Which biaxial strain in the (001) plane gives Ba2SrTi3O9 (Pm) a strain normal to the plane of −1.31 %, within 0.30 %? We find out by calculation with MACE-MPA-0+D3(BJ) in MACE 0.3.16. Runs are available only at -2.4, -1.2, +1.2 and +2.4 %.

The search starts at −1.2 %, which gives 1.62 %.

So far the value is too high. We know that a crystal that is stretched in a plane usually gets thinner across it. The search therefore moves to +2.4 %. The result is −2.34 %.

Fitting a straight line to the last two runs gives about +1.5 %. So the next run is at +1.2 %. It gives −1.48 %.

The result is close enough to −1.31 %. The search is complete after three runs.